# Finding the pressure that gives Sr2NbBiO6 (Pmm2) a target band gap

This work finds, by PBEsol calculations with VASP, the pressure for which the band gap of Sr2NbBiO6 (Pmm2) equals 0.6 eV to within 0.1 eV. We considered exclusively the values 0, 4, 8 and 12 GPa.

Initially, at 0 GPa, the value is 1.4 eV. Starting from the outermost setting produced a result that was too high. This leaves one side of the range, and 8 GPa is tried next, giving 0.6 eV. This value is within the tolerance, and the search stops here after two runs.